The question in this part is which of 11 crystals of space group P4/nmm has an effective hole mass of 2.3 mₑ, within 0.1 mₑ, where the effective hole mass is calculated for one candidate at a time with r2SCAN+rVV10 in VASP 6.6.1.

For each of the candidates, the minimum direct gap had already been calculated previously, and the values are listed below.

| candidate | minimum direct gap (eV) |
|---|---|
| CdSnO2 | 1.307 |
| SrSnBr4 | 3.180 |
| LuHS | 0.662 |
| BiClO | 3.378 |
| LaHS | 0.326 |
| MgSnSe2 | 0.836 |
| MgSnS2 | 1.205 |
| GeO | 2.195 |
| SnPbF4 | 3.775 |
| MgPbO2 | 2.267 |
| SnPbBr4 | 1.951 |

Previous results for crystals of space group P4/nmm reveal a tendency for a larger minimum direct gap to accompany a larger effective hole mass, and the candidates were chosen with this in mind.

The search begins with SrSnBr4, for which the calculation gives 1.1 mₑ.

Since the result is too low, I chose a crystal with a larger minimum direct gap next, namely SnPbF4 (3.775 eV), and it gives 2.3 mₑ.

Since this result lies within the tolerance, this crystal is the one being looked for, and the search was complete after two runs.